Finding the strain along [001] under uniaxial stress that gives Al5AsP4 (I-4) a specified transverse strain

This problem asks for the strain along [001] under uniaxial stress that brings the transverse strain of Al5AsP4 (I-4) to 0.89 %, within 0.08 %. Each run is a PBE+D3(BJ) calculation in VASP. Runs are possible at -2.4, -1.2, +1.2 and +2.4 %, and at no intermediate or other setting.

A first run is made at -1.2 %. It gives 0.41 %.

It is known that a crystal that is stretched in one direction usually shrinks across it. As the value so far is too low, the next setting lies on the side this indicates, and the run at -2.4 % gives 0.84 %. This result is acceptable within the tolerance, which ends the search.